**Search among point defects in crystals that contain chromium for a target substitution energy**

Which of 11 point defects in crystals that contain chromium reaches a substitution energy of -1.080 eV? A deviation of up to 0.100 eV is accepted. The candidates are calculated one after the other, using PBEsol in VASP. Earlier calculations give the change in volume per atom for every candidate. The table lists them.

```
candidate  crystal structure                      defect  change in volume (%)
CrAlB3                    Cm  Ge-doped, cell of 30 atoms                   4.2
Cr2CdO4               spinel  Ga-doped, cell of 28 atoms                  -2.2
Cr4AlGaC2              P-6m2  Cd-doped, cell of 32 atoms                   1.5
Cr2CdSe4              spinel  Ti-doped, cell of 28 atoms                   0.9
NaLiCrO4                Cmcm   V-doped, cell of 28 atoms                   0.9
Cr2CoO4               spinel  Ga-doped, cell of 28 atoms                  -0.1
Cr2CdS4               spinel  Al-doped, cell of 28 atoms                  -2.3
Cr3Ga                  Pm-3n  Ge-doped, cell of 32 atoms                   0.1
Hf4CrN5                 I4/m   P-doped, cell of 30 atoms                   3.8
CrO2                P4_2/mnm  Al-doped, cell of 24 atoms                  -0.8
Cr2CuS4               spinel  Li-doped, cell of 28 atoms                   1.1
```

Earlier results cover point defects in crystals that contain chromium. Within this group, the substitution energy is mostly higher when the change in volume per atom is larger. This trend guides the next choice.

The search starts with Ti-doped Cr2CdSe4. The calculated substitution energy is -1.336 eV. The last result is too low. A crystal with a larger change in volume per atom is next. This is Li-doped Cr2CuS4, with a change in volume per atom of 1.1 %. It gives -1.035 eV. This is the crystal looked for. The search concludes.